Calculations with PET-OMat-S in UPET 0.3.1 are used to answer one question: at which pressure does Y4Sb2Te3 (P-43m) reach a volume per atom of 36.638 Å³, within 0.400 Å³? Only a fixed set of settings can be run: 0, 2, 4 and 8 GPa.

At 0 GPa, the starting point, the value comes out as 41.148 Å³. Here the result is too high. Since pressure lowers the volume per atom, we can tell where to look rather than guess. The next run uses 4 GPa, and it yields 36.496 Å³. That is close enough to 36.638 Å³, and we can stop here.